Search over pressure for a prescribed change in volume per atom of ScAlIn4N6 (P3m1)

Objective: find the pressure at which the change in volume per atom of ScAlIn4N6 (P3m1) reaches -9.72 % within 0.40 %. Each run is a PET-OMat-S calculation in UPET 0.3.1. Runs are available only at the following settings: 5, 10, 15 and 20 GPa.

The first run is made at 15 GPa and gives -8.92 %. Result too high. To establish the direction, the next run is at 10 GPa: -6.41 %.

Reversing direction, the run at 20 GPa gives -11.13 %. No available setting meets the tolerance. The target of -9.72 % falls between the results for 15 GPa and 20 GPa, which are adjacent settings. Closest result: -8.92 %, with 15 GPa. A straight line between the two results gives the target at approximately 16.8 GPa.

All runs described above are listed below in order of execution.

```
pressure (GPa)  change in volume (%)
15                             -8.92
10                             -6.41
20                            -11.13
```